# Screening crystals that contain tellurium for a target elastic constant C33

Our goal is a crystal with an elastic constant C33 of 71 GPa, within 3 GPa, among 13 crystals that contain tellurium. With PBE in SIESTA, we calculate one candidate at a time until we find one. For every candidate the mean nearest-neighbour distance is known from earlier calculations, and the table below summarises these values.

| candidate | structure | mean nearest-neighbour distance (Å) |
|---|---|---|
| CdHg4Te5 | I-4m2 | 2.848 |
| HgZnTe2 | R3m | 2.749 |
| Cd2TeSe | P-4m2 | 2.750 |
| Zn2TeSe | P-4m2 | 2.546 |
| SrLi4Te2Br2 | P4/mmm | 2.814 |
| Zn4TeSeS2 | P3m1 | 2.409 |
| HgCdTe2 | R3m | 2.874 |
| Na2Te | P6_3/mmc | 3.192 |
| Ti4TeSe3 | P-6m2 | 2.652 |
| ZnTe | wurtzite | 2.709 |
| InTlTe2 | I4/mcm | 3.073 |
| ZnCd2Te3 | I-4m2 | 2.794 |
| HgZnTe2 | P-4m2 | 2.758 |

Earlier results for crystals that contain tellurium show that those with a larger mean nearest-neighbour distance mostly have a lower elastic constant C33, and we use this to guide the choice of candidates.

1. As a first candidate we take InTlTe2, which gives 53 GPa.
2. Since we are below the target, the next candidate should have a smaller mean nearest-neighbour distance. We choose HgCdTe2, whose mean nearest-neighbour distance is 2.874 Å, and get 58 GPa.
3. The result lies below the target. Following the rule of thumb, we pick a crystal whose mean nearest-neighbour distance is smaller, namely SrLi4Te2Br2 (2.814 Å), and obtain 37 GPa.
4. Against our expectation, the result for SrLi4Te2Br2 moved away from the target, a reminder that the mean nearest-neighbour distance is only a rough guide. The search continues. Since we are below the target, the next candidate should have a smaller mean nearest-neighbour distance. We choose ZnTe, whose mean nearest-neighbour distance is 2.709 Å, and get 92 GPa.
5. A straight line through the last two results puts the target at a mean nearest-neighbour distance of about 2.749 Å. Nearest remaining: HgZnTe2 (R3m) (2.749 Å), which gives 72 GPa.

The search among the crystals is complete, since this one meets the target of 71 GPa.